Which of 14 crystals that contain tin has a bulk modulus of 134 GPa, within 5 GPa? Candidates are calculated one after another with PET-OMat-S+D3(BJ), run in UPET.

The candidates and their mean nearest-neighbour distance, taken from earlier calculations:

| candidate | structure | mean nearest-neighbour distance (Å) |
|---|---|---|
| SnBr4 | P-43m | 2.4747 |
| GeSnSb4Se8 | Cm | 2.7813 |
| HfSn2S6 | R-3 | 2.5666 |
| HfSnCl8 | P2 | 2.3884 |
| Sn3N4 | P31c | 2.0383 |
| Pt3SnS8 | P-3m1 | 2.4104 |
| Sn3SeS5 | P3m1 | 2.6021 |
| Mg2GeSnN4 | Pc | 1.9672 |
| ZrSn2Se2S4 | P3m1 | 2.6080 |
| Si3SnC4 | P3m1 | 1.9038 |
| TiSnSe2S2 | P3m1 | 2.5490 |
| Ti3SnN4Cl4 | Cmm2 | 2.1413 |
| SnSO | P2_13 | 2.3071 |
| ZnSnS3 | P3m1 | 2.4462 |

Earlier results for crystals that contain tin show that those with a larger mean nearest-neighbour distance mostly have a lower bulk modulus. This was used to guide the choice.

First candidate: Sn3N4. Result: 100 GPa. Too low. Next comes Si3SnC4, whose mean nearest-neighbour distance is smaller (1.9038 Å). Result: 182 GPa. A linear estimate from the last two results places the target near a mean nearest-neighbour distance of 1.9825 Å. The closest remaining candidate, Mg2GeSnN4 at 1.9672 Å, gives 135 GPa. Mg2GeSnN4 meets the target of 134 GPa with 135 GPa, after three runs.